**Selecting among crystals of space group Pm-3m by isotopically pure lattice thermal conductivity at 300 K**

Which of 13 crystals of space group Pm-3m has an isotopically pure lattice thermal conductivity at 300 K of 12 W/(m K), within 1 W/(m K)? The candidates were calculated one at a time with PBEsol in Quantum ESPRESSO 7.5 to answer this.

Known values of the mean atomic mass for all candidates are collected in the following table.

\begin{tabular}{lr}
\hline
candidate & mean atomic mass (u) \\
\hline
Sr3CaS4 & 53.90 \\
K3TeF & 52.78 \\
CaMg3O4 & 22.12 \\
Ca3SbN & 51.20 \\
MgZn3O4 & 35.56 \\
Sr3SbN & 79.73 \\
SrCa3S4 & 42.01 \\
Mg3ZnO4 & 25.29 \\
Na3TeF & 43.11 \\
Mg3NF3 & 20.56 \\
Li8Se3S & 27.04 \\
Ca3BiN & 68.64 \\
Ca3PCl3 & 36.79 \\
\hline
\end{tabular}

Earlier results for crystals of space group Pm-3m show that those with a higher mean atomic mass mostly have a lower isotopically pure lattice thermal conductivity at 300 K, and this guided the choice of candidates.

The search begins with Ca3SbN, which gives an isotopically pure lattice thermal conductivity at 300 K of 6 W/(m K). The value is too low, which points to a crystal with a lower mean atomic mass, and MgZn3O4, whose mean atomic mass is 35.56 u, yields 12 W/(m K). This is the crystal that was sought, and the search ends here.